For CaZn2P2 (P-3m1), the minimum direct gap depends on biaxial strain in the (0001) plane. The aim is a value of 0.761 eV, within 0.040 eV. The calculations are done with WC in FLEUR MaX-R8.1. The geometries were not relaxed in this step. They had been relaxed with PBEsol before. The settings at which a calculation may be performed are restricted to -3, -1.5, 0, +1.5 and +3 %.

At 0 %, the first run yields 1.000 eV. Too high so far. One point cannot show the trend. The next run is at +3 %, and it gives 0.520 eV.

A linear estimate puts the target near +1.5 %. The nearest setting available is +1.5 %. There the result is 0.747 eV. The target is 0.761 eV, and this is within the tolerance. We stop here.

All runs are collected in the table below. The order is the order of calculation.

```
strain (%)  minimum direct gap (eV)
0                             1.000
3                             0.520
1.5                           0.747
```